This section finds the pressure that gives Al2Cu (I4/mcm) a maximum zone-centre phonon frequency without LO shift of 327.6 cm⁻¹, within 2.0 cm⁻¹. All runs used PET-OMAD-S as implemented in UPET. Only 0, 1.5, 3 and 6 GPa are available as settings for the runs.

A first calculation at 0 GPa yields 318.1 cm⁻¹. The first run, at one end of the range of settings, gave a value below the target. All remaining settings lay on one side of it. We therefore ran 3 GPa next, which gave 338.2 cm⁻¹. From a straight line through the last two results, the target lies at about 1.4 GPa. At 1.5 GPa, the closest setting, the value is 328.4 cm⁻¹. This is within the tolerance, and the search ends.